Finding the right mean nearest-neighbour distance among crystals that contain platinum

We looked among 9 crystals that contain platinum for one whose mean nearest-neighbour distance came to 1.9013 Å, within 0.0080 Å, calculating one candidate after another with rev-vdW-DF2 in VASP.

The mean atomic mass was already known for every candidate, as the table below lists.

\begin{tabular}{lr}
\hline
candidate & mean atomic mass (u) \\
\hline
VPt2Se6 (P-3m1) & 102 \\
PtTeO (P3m1) & 113 \\
Ni3PtO8 (P-3m1) & 42 \\
PtRu2 (CdI2 type) & 132 \\
PtMoSnS6 (P3m1) & 67 \\
PtSnSe3S (C2/m) & 97 \\
NbPt2Se6 (P-3m1) & 106 \\
TaPt2Se6 (P-3m1) & 116 \\
Pt2SnTe6 (P-3m1) & 142 \\
\hline
\end{tabular}

This rule held for crystals that contain platinum in earlier results: those with a higher mean atomic mass mostly had a larger mean nearest-neighbour distance. It shaped the order of the search. The calculation for VPt2Se6, the first candidate, gave 2.5306 Å. The value was too high, pointing to a lower mean atomic mass. The next candidate, Ni3PtO8 with 42 u, gave 1.9034 Å. The match was close enough to 1.9013 Å, and the search among the crystals ended with this one.